Matching a wanted strain normal to the plane in Si5GeN8 (Pm) by changing the biaxial strain in the (001) plane

You want to know what biaxial strain in the (001) plane brings the strain normal to the plane of Si5GeN8 (Pm) to −1.1 %, give or take 0.1 %. I find out with PET-OMat-S in UPET 0.3.1. I can run the calculations at -1.5, -0.75, +0.75 and +1.5 % and at no other settings.

I start at +0.75 % and get −0.5 %. The value so far is too high. Since a crystal that is stretched in a plane usually gets thinner across it, I move to +1.5 %, which gives −1.1 %. This lies within the tolerance, so I stop the search.